The band gap is to be calculated, candidate by candidate, for 11 films that contain zinc until one matches 1.4 eV within 0.1 eV. All runs use PBE in GPAW.

The table lists the mean nearest-neighbour distance for every candidate, taken from previous calculations.

<table>
<tr><th>candidate</th><th>crystal structure</th><th>film</th><th>mean nearest-neighbour distance (Å)</th></tr>
<tr><td>ZnGeP2(110)</td><td>I-42d</td><td>3.9 Å</td><td>2.2791</td></tr>
<tr><td>ZnCu(110)</td><td>CsCl type</td><td>8.4 Å</td><td>2.5808</td></tr>
<tr><td>Sr2ZnPdSi6(010)</td><td>Cm</td><td>4.4 Å</td><td>2.6045</td></tr>
<tr><td>ZnHgS2(11-20)</td><td>R3m</td><td>8.1 Å</td><td>2.3654</td></tr>
<tr><td>Zn3Ge(100)</td><td>I4/mmm</td><td>6.0 Å</td><td>2.7481</td></tr>
<tr><td>ZnHgSe2(10-10)</td><td>P6_3mc</td><td>11.0 Å</td><td>2.4977</td></tr>
<tr><td>ZnCuS2(010)</td><td>Pmc2_1</td><td>19.5 Å</td><td>2.2826</td></tr>
<tr><td>ZnHgSeS(11-20)</td><td>R3m</td><td>4.1 Å</td><td>2.3735</td></tr>
<tr><td>ZnS(10-10)</td><td>P6_3mc</td><td>7.8 Å</td><td>2.2385</td></tr>
<tr><td>ZnNi(110)</td><td>P4/mmm</td><td>11.5 Å</td><td>2.4915</td></tr>
<tr><td>Zn2TeS(11-20)</td><td>R3m</td><td>8.2 Å</td><td>2.3903</td></tr>
</table>

Guided by earlier results for films that contain zinc, in which the band gap is mostly smaller where the mean nearest-neighbour distance is larger, the search proceeds accordingly. First, ZnCu(110) is calculated, yielding 0.0 eV. The value is too low. Next comes ZnGeP2(110), with a smaller mean nearest-neighbour distance of 2.2791 Å, giving 1.3 eV. This is the crystal sought, and the search ends after two runs.